# Screening crystals of space group C2/m for a target formation energy

Which of 16 crystals of space group C2/m has a formation energy of −1.901 eV/atom, to within 0.100 eV/atom? To answer this, candidates are calculated one after another with PBEsol, using VASP 6.6.1. Earlier calculations give the following values of the mean nearest-neighbour distance for the candidates.

```
candidate   mean nearest-neighbour distance (Å)
Y2Sc5N7                                   2.248
Bi4PIO4                                   2.420
NbVNi6                                    2.473
Co2CuRu                                   2.505
Li2NbBiO6                                 2.024
SnPb4Se4S                                 2.972
Ni2Cu5                                    2.479
Al3Ni2Cu3                                 2.401
Ni2CuO3                                   1.990
Sc2Ga2InN5                                2.158
Zr3Ti2O10                                 2.037
SnPb2TeS2                                 2.932
ZrW2O8                                    1.828
MnCr2Te4                                  2.698
AlFeAs2O6                                 1.853
Pb2SO5                                    1.793
```

Within crystals of space group C2/m, earlier results suggest that the formation energy is mostly higher where the mean nearest-neighbour distance is larger. The candidates are chosen with this in mind.

The first candidate is Bi4PIO4, whose formation energy comes out as −0.917 eV/atom.

As the value is too high, the search moved to a smaller mean nearest-neighbour distance, taking Zr3Ti2O10 (2.037 Å). The outcome was −3.267 eV/atom.

From a linear estimate through the last two points, a mean nearest-neighbour distance of about 2.260 Å is expected to meet the target. Y2Sc5N7, with 2.248 Å, lies closest, and it gave −1.986 eV/atom.

This identifies the crystal sought, and no further candidates need to be examined.